To find the strain along [001] under uniaxial stress that brings the minimum direct gap of ZrO2 (I4_1/amd) to 5.888 eV (within 0.005 eV), I ran a series of G0W0@PBEsol calculations with VASP 6.6.1. Before these calculations, the structures had been relaxed with a different method, PBEsol. You can't pick an arbitrary value here. Runs are possible only at -2.25, -1.5, -0.75 and 0 %.

I started at 0 %, which gives 5.981 eV. Too high on the first try, and that try was already at one end of the range. So the remaining candidates all lie on one side, and the next run uses -1.5 %, giving 5.920 eV. Drawing a straight line through the last two points puts the target near -2.29 %. The closest setting I can use is -2.25 %, and it gives 5.889 eV. That is within the tolerance, so the search stops here.

All of the runs discussed so far, in the sequence they were performed:

| strain (%) | minimum direct gap (eV) |
|---|---|
| 0 | 5.981 |
| -1.5 | 5.920 |
| -2.25 | 5.889 |